# Identification among single layers that contain selenium of a crystal with a given electron affinity

From a set of 9 single layers that contain selenium, a crystal with an electron affinity of 3.272 eV (tolerance 0.050 eV) is sought. The calculations are carried out with HSE03 in VASP 6.6.1, for one candidate at a time. All structures used here were previously relaxed with PBE. The band gap of each candidate is known from earlier calculations and is listed below.

| candidate | band gap (eV) |
|---|---|
| HfSe2 | 1.1 |
| ZrSn3SeS7 | 1.2 |
| Hf2Se3S | 1.2 |
| GeSe | 1.4 |
| Ga7InSe5S3 | 2.4 |
| In2TeSe | 1.9 |
| ZrPtSe4 | 0.6 |
| GaSe | 2.5 |
| Zr3Se5S | 1.1 |

Previous results for single layers that contain selenium suggest that the electron affinity is mostly smaller when the band gap is larger, and the candidates are chosen accordingly.

The first candidate is ZrPtSe4, whose electron affinity comes out as 4.872 eV. That is too high, so the next candidate has a larger band gap: GeSe, at 1.4 eV. It gives 3.300 eV. The result is within the tolerance, and the search ends with this crystal.